Which share of Sn replaced by Pt gives SnS2 (CdI2 type) a lattice parameter a of 3.66 Å, within 0.01 Å? Runs with r2SCAN+D3(BJ) in VASP 6.6.1 are used to find it. Runs are available only at 0, 25, 50, 75 and 100 %.

The first setting is 100 %. It gives 3.55 Å. The starting setting was the most extreme one available. Its value fell short of the target. Settings on the far side do not exist, so the search moved the other way. With 75 %, the value is 3.57 Å.

The last step went the right way but not far enough. The next run is at 25 %. It gives 3.63 Å. The last change helped, but not enough. The next setting is 0 %. There the value is 3.66 Å. The target of 3.66 Å is reached within the tolerance. The search ends here after four runs.

The table below lists all runs described above, in the order in which they were made.

```
share replaced (%)  a (Å)
100                  3.55
75                   3.57
25                   3.63
0                    3.66
```